# Selecting from crystals that contain silicon by minimum direct gap

Candidates from 11 crystals that contain silicon are calculated one by one with r2SCAN+rVV10 in VASP 6.6.1 until one has a minimum direct gap of 6.010 eV within 0.200 eV. All crystal structures were relaxed beforehand with PBE.

For all candidates, the mean atomic mass is known beforehand and listed below.

<table>
<tr><th>candidate</th><th>structure</th><th>mean atomic mass (u)</th></tr>
<tr><td>Zr2SiGeO8</td><td>Cmm2</td><td>34</td></tr>
<tr><td>SiGe</td><td>I-4m2</td><td>50</td></tr>
<tr><td>Si3Ge</td><td>R3</td><td>39</td></tr>
<tr><td>SiGeO4</td><td>Cmmm</td><td>27</td></tr>
<tr><td>CdSi2SnO7</td><td>C2</td><td>36</td></tr>
<tr><td>SiO2</td><td>P4_12_12</td><td>20</td></tr>
<tr><td>Sc2Si2O7</td><td>C2/m</td><td>23</td></tr>
<tr><td>Hf5SiN8</td><td>F-43m</td><td>74</td></tr>
<tr><td>SiGe3</td><td>Cm</td><td>61</td></tr>
<tr><td>SiO2</td><td>P6_222</td><td>20</td></tr>
<tr><td>Si2CO6</td><td>C222</td><td>18</td></tr>
</table>

Among crystals that contain silicon, a higher mean atomic mass has mostly gone with a smaller minimum direct gap in earlier results. The choice is guided by this.

The search begins with Sc2Si2O7, with a minimum direct gap of 5.025 eV.

This is too low, so a crystal with a lower mean atomic mass follows: Si2CO6 (18 u), which gives 6.546 eV.

This is too high, so a crystal with a higher mean atomic mass follows: SiO2 (P4_12_12) (20 u), which gives 5.999 eV.

This result is within tolerance of the target, so this is the crystal sought.